At which biaxial strain in the (100) plane does the volume per atom of As3N5 (Imm2) come to 11.60 Å³, within a tolerance of 0.05 Å³? This is established through calculations with r2SCAN using VASP. Calculations can be performed only at the following settings: -2.4, -1.2, 0, +1.2 and +2.4 %.

The first run, at 0 %, gives 11.36 Å³. The result so far is too low. The relation that stretching a crystal usually gives it more volume determines the side on which the search continues, and the calculation at +2.4 % yields 11.90 Å³. The last two runs, joined by a straight line, indicate the target at roughly +1.1 %. The closest setting that can be used is +1.2 %, where the result is 11.63 Å³. This value lies within the tolerance, and the search concludes.